### Finding the shear strain between [110] and [001] that gives InP (zinc blende) a chosen band gap

For InP (zinc blende), a band gap of 0.524 eV is targeted, with a tolerance of 0.007 eV. The shear strain between [110] and [001] is varied, and each setting is calculated with PBEsol in VASP 6.6.1. Each calculation must use one of the settings 0, +1.2, +2.4 and +3.6 %. Settings outside this list are not available.

A first calculation is made at +3.6 %. It yields 0.434 eV. The first run was made at an extreme setting. Its result was too low. This left only the settings on one side as candidates. The next choice was +2.4 %, which gave 0.481 eV.

Following a straight line through the two latest results, the target should lie near +1.3 %. The run is made at +1.2 % and yields 0.525 eV. With this result, the target of 0.524 eV is met within the tolerance. The search is complete.